Selecting from crystals of space group Pmmm by mean nearest-neighbour distance

Which of 14 crystals of space group Pmmm has a mean nearest-neighbour distance of 2.678 Å, within 0.050 Å? We calculate the mean nearest-neighbour distance candidate by candidate with r2SCAN in VASP. The candidates and their known mean atomic mass are:

| candidate | mean atomic mass (u) |
|---|---|
| CdPb3Te3Se | 149 |
| ZrHf3PC3 | 87 |
| Ti3MoSi4 | 44 |
| HfSi2GeO8 | 36 |
| TaNbO4 | 56 |
| Ba2AuSbS4 | 90 |
| CoCuAuSn | 110 |
| GeSnO4 | 43 |
| Nb12Al3In | 82 |
| Sn3Pb3Te5S | 137 |
| Ti2NbVSi4 | 44 |
| Si2GeSnO8 | 31 |
| Al6Cu5Pt | 56 |
| GaCdPd10As2 | 100 |

The choice follows a trend seen in earlier results for crystals of space group Pmmm. Those with a higher mean atomic mass mostly also have a larger mean nearest-neighbour distance. We begin with Al6Cu5Pt and find 2.574 Å. This is too low, so we take a crystal with a higher mean atomic mass next: ZrHf3PC3, whose mean atomic mass is 87 u. It gives 2.344 Å. The rule of thumb fails for ZrHf3PC3, so more than the mean atomic mass matters here. We go on with the search. Since the result is too low, we go to a higher mean atomic mass: CoCuAuSn, at 110 u, gives 2.672 Å. This crystal matches the target of 2.678 Å, and the search stops after three runs.